# A crystal with the wanted formation energy among crystals that contain niobium

I search 14 crystals that contain niobium for a formation energy of -1.0737 eV/atom, within 0.0500 eV/atom. Each candidate gets its own PET-OMat-S calculation in UPET 0.3.1.

The table below lists the mean nearest-neighbour distance of each candidate from earlier calculations.

| candidate | structure | mean nearest-neighbour distance (Å) |
|---|---|---|
| ZrHfNb2N4 | Pmc2_1 | 2.2377 |
| NbGeSb | P4/nmm | 2.7769 |
| Nb2Ge | CdI2 type | 2.6675 |
| NbWSiC | Pmm2 | 2.3199 |
| Ti4NbN5 | I4/m | 2.1118 |
| NbP | WC type | 2.5549 |
| Nb2MoSi5Ge | Cm | 2.6547 |
| TiNbAl4 | Amm2 | 2.7296 |
| Ta3Nb3C5N | C2 | 2.1342 |
| ZrNb7N8 | P2/m | 2.1966 |
| Nb3B2 | P4/mbm | 2.2385 |
| ZrTi2NbSi4 | Pmmm | 2.6284 |
| HfNb3N4 | Imm2 | 2.2245 |
| Hf2NbC3 | Immm | 2.2884 |

For crystals that contain niobium, earlier results show the mean nearest-neighbour distance and the formation energy mostly rising together. I use this to pick the next candidate.

ZrTi2NbSi4 goes first, at -0.4725 eV/atom. Too high, so I move to a smaller mean nearest-neighbour distance. NbWSiC has 2.3199 Å and comes out at -0.0578 eV/atom. With NbWSiC, the result gets worse instead of better, so the mean nearest-neighbour distance does not settle everything. Since the result lies above the target, I pick Ti4NbN5, whose mean nearest-neighbour distance is smaller at 2.1118 Å. It gives -1.6133 eV/atom. From the last two results, a straight line gives about 2.1840 Å for the mean nearest-neighbour distance. I take ZrNb7N8 (2.1966 Å), the nearest candidate left, and get -1.0433 eV/atom. This lies within the tolerance, so the search ends with this crystal after four runs.